The task is to find one of 13 crystals that contain boron whose bulk modulus is 250.2 GPa, within 9.0 GPa. The bulk modulus is obtained from calculations with PET-OMat-S in UPET, made for a single candidate at a time.

The formation energy of each candidate is already known from earlier calculations and is listed in the following table.

| candidate | structure | formation energy (eV/atom) |
|---|---|---|
| B3P2N | Imm2 | -0.381 |
| AlBSbAs | Pc | 0.181 |
| AlGa2B3N6 | P3m1 | -0.641 |
| InBSbN | P3m1 | 0.146 |
| In3BSb4 | Pm | 0.158 |
| AlInB2N4 | P-4m2 | -0.494 |
| Zr2MnMoB8 | Pmmm | -0.614 |
| Hf6TaB7 | C2/m | -0.451 |
| B2Te5 | I4/m | 0.204 |
| Ta2B | CdI2 type | -0.400 |
| Fe2CoNiB4 | Pmm2 | -0.333 |
| Nb3VB4 | Pm | -0.738 |
| MnWB2 | Amm2 | -0.420 |

Earlier results for crystals that contain boron show that those with a higher formation energy mostly have a lower bulk modulus. This guides the choice among the candidates.

We begin with AlBSbAs, for which the calculation gives 68.4 GPa.

The value is below the target, and the next candidate is therefore AlInB2N4, whose formation energy of -0.494 eV/atom is lower. Its result is 224.3 GPa.

A straight line through the last two results puts the target at a formation energy of about -0.606 eV/atom. Of the candidates left, Zr2MnMoB8 comes nearest, with -0.614 eV/atom, and it gives 248.3 GPa.

This is the crystal that was sought, and the search ends here.